Adjustment of the transverse speed of sound of CdS (wurtzite) by variation of the share of Cd replaced by Hg

The transverse speed of sound of CdS (wurtzite) is to be brought to 1.555 km/s, within 0.020 km/s, by choice of the share of Cd replaced by Hg. Runs at several settings are calculated with PET-OMAD-S in UPET. Runs can be performed at the following settings only: 0, 25, 50 and 75 %.

The search is started at 25 %, where 1.682 km/s results. This is too high, and with one run it is not yet known which way to go. A second run is made at 0 %, giving 1.850 km/s. The last two runs are joined by a straight line, which meets the target at about 44 %. The nearest setting, 50 %, gives 1.545 km/s. The result lies close enough to the target, and no further runs are needed. In total, three runs were made.